Goal: among 11 crystals of three elements, find one whose minimum direct gap is 0.347 eV, allowing 0.060 eV either way. We run optB86b-vdW in VASP 6.6.1 for one candidate at a time. We relaxed the structures with r2SCAN+D3(BJ) first and then ran the calculations on them.

We already have the mean atomic mass for each candidate, so we list it here:

```
candidate         mean atomic mass (u)
SnBr2F2 (Cmmm)                      63
TiGeTe6 (C2/m)                     111
BiSbTe3 (R3m)                      143
Cd2I3Cl (R-3m)                     107
NbI2O (C2)                          91
MoTeSe (R3m)                       101
InSbS (C2/m)                        90
AlClO (Pmmn)                        26
HfPtS4 (P2/m)                       84
Ga2TeSe (Cm)                        87
GaInTe2 (P6_3mc)                   110
```

For crystals of three elements, earlier results suggest that the mean atomic mass and the minimum direct gap tend to move in opposite directions: a higher mean atomic mass mostly means a smaller minimum direct gap. That guides which candidate to try.

1. Our first calculation is for BiSbTe3. The result is 0.259 eV.
2. The result is below the target, so we move to a lower mean atomic mass and try TiGeTe6, at 111 u. It gives 0.353 eV.

This crystal meets the target of 0.347 eV within the tolerance, and the search ends.